Biaxial strain in the (100) plane as a control on the density of Mg3HgO4 (Cmmm)

Calculations with PET-OMAD-S in UPET are used to determine the biaxial strain in the (100) plane at which Mg3HgO4 (Cmmm) has a density of 6.576 g/cm³, to within 0.008 g/cm³. No settings other than -2.25, -1.5, -0.75 and 0 % were considered in the runs.

At 0 %, the initial run returns 6.518 g/cm³. The current value is too low, and the physics offers a clear guide here: stretching a crystal usually lowers its density. Following this, the search turns to −0.75 %, where the value is 6.572 g/cm³. That result is close enough to the target, so no further runs are needed. In total the search took two runs.